At which pressure does the lattice parameter a of MnNi (P4/mmm) come to 2.536 Å, to within 0.003 Å? Calculations with MEAM in LAMMPS 22 Jul 2025 are used to find out. Settings other than 0, 3, 6, 9 and 12 GPa cannot be run.

The search starts at 0 GPa, with a result of 2.551 Å.

So far the value is too high. It is known that pressure usually shortens the lattice parameters. The next setting is therefore 3 GPa, which gives 2.535 Å.

This meets the target of 2.536 Å within the tolerance, and the search stops here.